Here we search for one setting. What pressure brings the density of Ga2Cu2Se3S (C2) to 5.370 g/cm³? We accept any result within 0.010 g/cm³. The runs use the unnamed code with r2SCAN. We can only run the calculation at a fixed set of settings. These are 0, 1, 2, 3 and 4 GPa.

Run one, at 0 GPa, gives 5.304 g/cm³. So far the value is too low. Since pressure raises the density, the search moves to 1 GPa. That run gives 5.374 g/cm³. This is close enough to the target of 5.370 g/cm³. We stop here.